To identify which of 14 crystals that contain germanium had a volume per atom of 24.8 Å³ within 0.6 Å³, the candidates were calculated individually with MACE-MPA-0+D3(BJ) in MACE.

The candidates are listed below together with their mean atomic mass, which was known in advance.

```
candidate   structure  mean atomic mass (u)
ZrSiGe2O8          Pm                    33
SiGeO4           P6_3                    27
CdGe2SnN4          Cm                    54
Si3GeO8          C2/m                    24
Na2GeS3        Cmc2_1                    36
HfSiGeSnO8      I-4m2                    44
HfSi2GeO8       I-4m2                    36
In2GeSnO7          Cm                    48
ZrSiGe2O8        P3m1                    33
SiGe3O8          Pmmm                    31
Al2GeO5          Pnma                    26
Li8GeO6        P6_3cm                    15
Sr3GeO          Pm-3m                    70
SiGeO4           Ima2                    27
```

The choice of candidates was guided by earlier results for crystals that contain germanium, in which the volume per atom was mostly larger where the mean atomic mass was higher.

ZrSiGe2O8 (P3m1) was calculated first, and its volume per atom was found to be 22.6 Å³. The value lay below the target, so the search moved to a higher mean atomic mass. For Na2GeS3, with 36 u, the calculation gave 24.4 Å³. This crystal satisfied the requirement of 24.8 Å³, and the search closed after two runs.